# The formation energy of crystals of three elements: a screening study

Which of 13 crystals of three elements has a formation energy of -0.283 eV/atom, within 0.050 eV/atom? The formation energy is calculated with PBE in CP2K, one candidate at a time. Earlier calculations give the following values of mean nearest-neighbour distance for the candidates.

| candidate | structure | mean nearest-neighbour distance (Å) |
|---|---|---|
| Hg4Te3Se | Cm | 2.81 |
| AgBS2 | I-42d | 2.11 |
| Y3Ge6N11 | P4bm | 1.92 |
| Hf2TiSi6 | C222 | 2.62 |
| GePb5C2 | R3m | 2.52 |
| TaNbMo2 | Heusler | 2.80 |
| W2Si3Ge | Imma | 2.61 |
| VWO4 | Cmmm | 1.95 |
| TiNbCo2 | P4/mmm | 2.56 |
| TaPdGe | P4/nmm | 2.65 |
| Zn3Se2S | I-4m2 | 2.43 |
| Sc2GaN3 | Cm | 2.04 |
| TaVN2 | P3m1 | 1.91 |

Earlier results for crystals of three elements show that a larger mean nearest-neighbour distance mostly comes with a higher formation energy. This trend guides the choice of candidates. First, TaNbMo2 is calculated. Its formation energy is -0.163 eV/atom. This is above the target, so the next candidate has a smaller mean nearest-neighbour distance: TaPdGe, with a mean nearest-neighbour distance of 2.65 Å. It gives -0.197 eV/atom. Too high. Moving to a smaller mean nearest-neighbour distance, the next candidate is W2Si3Ge (2.61 Å), with a result of -0.205 eV/atom. Since the value exceeds the target, a crystal with a smaller mean nearest-neighbour distance is chosen next. This is TiNbCo2, at 2.56 Å, which gives -0.234 eV/atom. The result agrees with the target of -0.283 eV/atom within the tolerance. The search ends with this crystal.